Search among films that contain calcium for a target ionisation energy

Among 12 films that contain calcium, one with an ionisation energy of 3.3 eV ± 0.1 eV is to be found. PBE calculations in GPAW are made for one candidate at a time. The crystal structures had been relaxed with PBEsol before these calculations. The band gap of each candidate, known from earlier calculations, is listed in the table below.

```
candidate         crystal structure                    film  band gap (eV)
CaSO4(110)                    F-43m                   9.0 Å          4.041
Ca2SbCl(11-20)                 P3m1                   4.6 Å          1.466
CaTiO3(001)                    Pnma                  10.7 Å          2.807
CaHfO2F2(11-20)                 R3m                   7.4 Å          4.161
CaMgS2(11-20)                  R-3m                   7.7 Å          2.303
CaAlCuSb2(11-20)               P3m1                   8.8 Å          0.482
CaPbS2(11-20)                  R-3m                   4.1 Å          2.676
SrCaS2(110)                       –  8 Å, Ca at the surface          2.337
CaMgC2N4(010)                  C2/m                   5.2 Å          2.696
Ca2IN(11-20)                   R-3m                   5.6 Å          0.599
CaCdGeP2(11-20)              P6_3mc                   4.0 Å          0.581
CaSb2O6(11-20)                P-31m                   5.3 Å          1.821
```

Earlier results for films that contain calcium show that those with a larger band gap mostly have a higher ionisation energy. This was used to guide the choice of candidates. The search is started with CaMgC2N4(010). Its ionisation energy is found to be 4.4 eV. Since the value is too high, a smaller band gap is looked for. Ca2SbCl(11-20) (1.466 eV) is chosen and gives 4.1 eV. With the result above the target, Ca2IN(11-20) is calculated next, as its band gap of 0.599 eV is smaller. This yields 3.1 eV. Search outcome: no match. According to the guiding rule and the values computed so far, the wanted crystal should have a band gap in the range 0.599 eV to 1.466 eV. No candidate left untested falls within this range. The closest value, 3.1 eV, was given by Ca2IN(11-20).